For BaCrO2 (P4/mmm) we are looking for the biaxial strain in the (001) plane that gives a maximum atomic spin moment of 2.813 μB, with a tolerance of 0.020 μB. The calculations use PBEsol in VASP 6.6.1. These calculations use structures that were relaxed with a different method, PBE. Keep in mind that runs are possible only at -3, -2, -1 and 0 %, and at no other setting.

Starting at 0 %, we get 3.018 μB. Since the first run sat at one end of the range and its value was already too high, there is only one direction left to go. So we move to -2 %, which gives 2.816 μB. That falls within the tolerance, so we are done.